Which of 11 crystals that contain tin has a transverse speed of sound of 2.8 km/s, within 0.1 km/s? The transverse speed of sound is calculated with PET-OMat-S in UPET 0.3.1, one candidate at a time. The mean atomic mass of every candidate is known beforehand:

```
candidate,mean atomic mass (u)
Si2SnC (Pmm2),47
Pd3Sn7 (Im-3m),115
LaSn3 (Cu3Au type),124
Si4GeSn (P3m1),51
Co3Cu2AgSn2 (Pmm2),81
CsLaSn2S6 (P4/mmm),70
Sn8Te4SeS3 (R-3m),102
Mg2SnO4 (spinel),33
SiGeSn3 (Pm),91
EuSnN2 (P3m1),75
InAgSn (P3m1),114
```

The search relies on a trend seen in earlier results for crystals that contain tin. Those with a higher mean atomic mass mostly have a lower transverse speed of sound. First comes Mg2SnO4, with a transverse speed of sound of 4.1 km/s. The result is above the target. A crystal with a higher mean atomic mass is next, EuSnN2 at 75 u, and it gives 1.7 km/s. The last two results, on a straight line, point to a mean atomic mass of about 56 u. Among those left, Si4GeSn is closest with 51 u. Its result is 3.5 km/s. A linear estimate through the last two points gives a mean atomic mass of about 60 u. The nearest candidate still untried is CsLaSn2S6, at 70 u, and it gives 2.3 km/s. Given the rule of the search and the results of four runs, the wanted mean atomic mass should be between 51 u and 70 u. No candidate that has not yet been tried has a value in that span, so the search ends without a match. The best result was 2.3 km/s, for CsLaSn2S6.